### Exercise: finding a wanted minimum direct gap among crystals of space group R3m that contain sulfur

There are 10 candidates, all of them crystals of space group R3m that contain sulfur. We want one with a minimum direct gap of 2.46 eV, accurate to 0.09 eV. The calculations use PBE0, run in VASP. All crystal structures had been optimized with r2SCAN before the calculations. We already have the mean atomic mass for each crystal. It is shown in the table.

\begin{tabular}{lr}
\hline
candidate & mean atomic mass (u) \\
\hline
CuSiPS & 39 \\
MgZn4S5 & 45 \\
AlCuS2 & 39 \\
Be4CdS5 & 31 \\
CuSiAsS & 50 \\
CuSiSbS & 61 \\
Mg4CdS5 & 37 \\
Zn4CdS5 & 53 \\
CuSiBiS & 83 \\
Mg3Pb5SeS7 & 88 \\
\hline
\end{tabular}

We can use a trend found in earlier results for crystals of space group R3m that contain sulfur. In these crystals, the minimum direct gap is mostly smaller where the mean atomic mass is higher. That guides our choice.

The search begins with MgZn4S5, which gives 4.15 eV. Too high. Next comes CuSiBiS, with a higher mean atomic mass of 83 u. It yields 1.81 eV. The last result lies below the target. We pick CuSiSbS, since its mean atomic mass of 61 u is lower. Its result is 2.38 eV. This lies within the tolerance. The search therefore stops at this crystal.